A target band gap among crystals that contain hafnium

Among 9 crystals that contain hafnium, find one with a band gap of 2.6 eV to within 0.2 eV. Each candidate needs its own PBEsol0 calculation in the unnamed code.

From earlier calculations we have the mean nearest-neighbour distance of all candidates. The table lists them.

```
candidate	structure	mean nearest-neighbour distance (Å)
HfS2	Pca2_1	2.5092
HfO2	rutile	2.0750
HfSe2	Pca2_1	2.6238
HfO2	Pca2_1	2.0516
HfPbO4	I4_1md	2.0846
Hf3PbO8	Immm	2.0787
HfZnO3	R-3	2.0220
HfZn2SnO6	R3	2.0196
HfPb3O8	Immm	2.0961
```

Among crystals that contain hafnium, a larger mean nearest-neighbour distance mostly goes with a smaller band gap. We use this to choose the next candidate.

HfO2 (Pca2_1) comes first. Its band gap is 6.8 eV. That is too high. So we pick a crystal with a larger mean nearest-neighbour distance: HfS2, whose mean nearest-neighbour distance is 2.5092 Å. It gives 2.5 eV. The search ends here. This crystal is the one.